Calculations with PBEsol+D3 in SIESTA are used to determine the biaxial strain in the (11-20) plane at which the in-plane stress of InCuO2 (R-3m) comes to 2.1 GPa, within a tolerance of 0.4 GPa. In answering it, we can draw only on calculations at -1.6, -0.8, +0.8 and +1.6 %, the settings at which runs are possible.

A first calculation at +1.6 % returns 4.1 GPa. The result up to this point is too high. It is known that more stretching needs more tensile stress, so the setting has to be shifted accordingly, and with -0.8 % the calculation gives -2.1 GPa.

From the last two points, a straight line hits the target at about +0.83 %. Running at +0.8 %, as close as the settings allow, yields 2.0 GPa. This meets the target of 2.1 GPa within the tolerance, and so the search is finished.